# Finding the strain along [100] under uniaxial stress that gives Ti2SiGe (Pmmm) a target mean nearest-neighbour distance

For Ti2SiGe (Pmmm), the goal is a mean nearest-neighbour distance of 2.623 Å within 0.001 Å, and PBEsol calculations in VASP are used to find the strain along [100] under uniaxial stress that achieves it. Only the settings -0.8, 0, +0.8 and +1.6 % were available for the calculations, and any answer must be drawn from them.

The first run, at 0 %, gives 2.616 Å. The value so far was too low. Because stretching a crystal usually moves its atoms apart, the next run used +1.6 %, which gave 2.632 Å. Drawing a straight line through the last two results places the target near +0.70 %. The run at +0.8 %, the nearest possible setting, gives 2.624 Å. The result falls within the tolerance, which ends the search after three runs.